Target: uniaxial stress of ZrTi3O8 (P-4m2) equal to -5.339 GPa ± 0.500 GPa, varying the strain along [001] under uniaxial stress. Method: rigid-ion Morse, run in LAMMPS. Calculations are available only at the following settings: -3, -1.5, +1.5 and +3 %.

The search begins at +3 %, where the value obtained is 4.647 GPa. It is known that more stretching needs more tensile stress. With the present value too high, the next run uses -1.5 % and gives -2.722 GPa.

The linear estimate based on the last two runs is -3.1 %. At -3 %, the nearest setting available, the result is -5.675 GPa. The tolerance is met, and no further runs are needed. The search took three runs.